Search of crystals that contain aluminium for a crystal of given minimum direct gap

This brief looks among 11 crystals that contain aluminium for one with a minimum direct gap of 5.621 eV, with a tolerance of 0.200 eV. Runs use r2SCAN0 in VASP 6.6.1, one candidate at a time. I used structures that had already been relaxed with r2SCAN. The mean atomic mass is already known for each candidate, as listed below.

```
candidate          mean atomic mass (u)
Sc4Al3N7 (R-3m)                   25.63
AlBPN (Pmc2_1)                    20.69
Al5Sb2As2P (R3m)                  55.92
AlN (WC type)                     20.49
Al3InAs4 (P-43m)                  61.93
AlGa2Sb3 (P3m1)                   88.62
Sc3AlO6 (R-3)                     25.78
Sc2AlN3 (P-3m1)                   26.49
Al3GaO6 (R-3)                     24.67
AlN (zinc blende)                 20.49
Al4SbAs2P (P-42m)                 51.31
```

Guide for the choice: in earlier results for crystals that contain aluminium, crystals with a higher mean atomic mass have mostly had a smaller minimum direct gap. The search begins with Sc3AlO6, with a minimum direct gap of 7.268 eV. Above the target, so the next candidate should have a higher mean atomic mass. Al4SbAs2P, at 51.31 u, gives 2.056 eV. The linear estimate from the last two runs is a mean atomic mass near 33.85 u. The closest remaining candidate is Sc2AlN3, at 26.49 u. It gives 4.065 eV. Search ended without a match. The results and the guiding rule point to a mean atomic mass between 25.78 u and 26.49 u, but none of the remaining candidates falls in that interval. Closest result: Sc2AlN3, with 4.065 eV.